### Exercise: searching crystals that contain aluminium for a wanted mean nearest-neighbour distance

Exercise: which of 10 crystals that contain aluminium has a mean nearest-neighbour distance of 2.2288 Å, within 0.0300 Å? The mean nearest-neighbour distance is calculated with MACE-MPA-0 in MACE 0.3.16, one candidate at a time. Each candidate comes with a known mean atomic mass, shown in the table.

```json
[
  {"candidate": "HfAlCo2", "structure": "P4/mmm", "mean atomic mass (u)": 80.83},
  {"candidate": "Al2CoNi", "structure": "P3m1", "mean atomic mass (u)": 42.90},
  {"candidate": "AlGa3Au2", "structure": "Pn-3m", "mean atomic mass (u)": 105.02},
  {"candidate": "LaAlO3", "structure": "R3m", "mean atomic mass (u)": 42.78},
  {"candidate": "AlIn2Sb2P", "structure": "I-4m2", "mean atomic mass (u)": 88.52},
  {"candidate": "Al2AsPO8", "structure": "I-4", "mean atomic mass (u)": 23.99},
  {"candidate": "AlCuRuW", "structure": "Pmmm", "mean atomic mass (u)": 93.86},
  {"candidate": "AlB3P4", "structure": "P-43m", "mean atomic mass (u)": 22.91},
  {"candidate": "ZnAlNO", "structure": "Pmc2_1", "mean atomic mass (u)": 30.59},
  {"candidate": "AlNi", "structure": "P2_13", "mean atomic mass (u)": 42.84}
]
```

What do earlier results tell us? For crystals that contain aluminium, the mean nearest-neighbour distance is mostly larger when the mean atomic mass is higher. We pick candidates with this in mind.

First we calculate ZnAlNO. This gives 1.8768 Å.

Too low. We move to a higher mean atomic mass and choose Al2CoNi (42.90 u). This gives 2.4494 Å.

Fit a straight line to the last two results. The target then lies at a mean atomic mass of roughly 38.16 u. So we take LaAlO3, whose mean atomic mass is 42.78 u. It gives 1.9787 Å.

The value falls short of the target. Next is AlNi, with a higher mean atomic mass, namely 42.84 u. The calculation gives 2.4133 Å.

After four runs, the search ends without a match for 2.2288 Å. The mean atomic mass we need lies between 42.78 u and 42.84 u. This follows from the results and the rule that guided the search. No untried candidate lies in that window. The closest value we found was 2.4133 Å, for AlNi.